Which of 11 crystals of space group P-43m has a band gap of 0.707 eV, within 0.100 eV? The band gap is calculated for one candidate at a time with revPBE in SIESTA. From earlier calculations, the volume per atom of every candidate is already known, as listed below.

| candidate | volume per atom (Å³) |
|---|---|
| Hf3SnO8 | 11.53 |
| Y3GaN4 | 17.00 |
| Hf3SiO8 | 10.77 |
| ZrHf3O8 | 11.39 |
| GaAl3N4 | 11.06 |
| Y3AlN4 | 16.45 |
| AlIn3N4 | 14.95 |
| AlBi3N4 | 19.07 |
| Hf3TiO8 | 11.13 |
| Al3GaSb4 | 31.02 |
| Sc3GaN4 | 14.22 |

Since earlier results for crystals of space group P-43m show a smaller band gap mostly where the volume per atom is larger, the candidates are chosen with this in mind.

First comes GaAl3N4, whose band gap comes out as 3.381 eV. Too high. Moving to a larger volume per atom, the next choice is AlBi3N4 (19.07 Å³), which yields 0.000 eV. Linear estimate from the last two results: a volume per atom of about 17.40 Å³. Nearest among those left is Y3GaN4 with 17.00 Å³. Its result is 0.480 eV. A straight line through the last two results puts the target at a volume per atom of about 16.02 Å³. Of the candidates left, Y3AlN4 comes nearest (16.45 Å³), and it gives 0.736 eV. The target of 0.707 eV is met within the tolerance by this crystal, and no further candidates are needed.